Which of the crystals of two elements has the density we are after

Among 14 crystals of two elements, I looked for one with a density of 4.782 g/cm³, within 0.200 g/cm³, calculating one at a time with PBE in VASP.

Here are the known values of the mean atomic mass for all the candidates.

```
candidate   structure  mean atomic mass (u)
CdSi2          rutile                 56.19
RbW2           P6/mmm                151.05
BeS          wurtzite                 20.54
InO2           P4/mmm                 48.94
La3Fe           Im-3m                118.14
CaH         NiAs type                 20.54
SiF              P4mm                 23.54
Be4Se3          F-43m                 38.99
Cu4Mo           P-3m1                 70.03
Zn4S            Pm-3m                 58.72
In3H       Cu3Au type                 86.37
Li3C4           P-6m2                  9.84
Os3H2           P-6m2                114.54
TiC3           I4/mmm                 20.98
```

Earlier results for crystals of two elements show that those with a higher mean atomic mass mostly have a higher density as well, so I used that to guide the choice. Starting with InO2, I got a density of 3.448 g/cm³. With the result too low, CdSi2 came next because of its higher mean atomic mass (56.19 u). It gave 3.824 g/cm³. That is too low, so the next candidate needed a higher mean atomic mass: Cu4Mo, with 70.03 u. It gave 8.132 g/cm³. A linear estimate from the last two results gives a mean atomic mass of about 59.27 u. The nearest candidate still left was Zn4S (58.72 u), which gave 4.665 g/cm³. That matches the target of 4.782 g/cm³, so the search among the crystals ended here after four runs.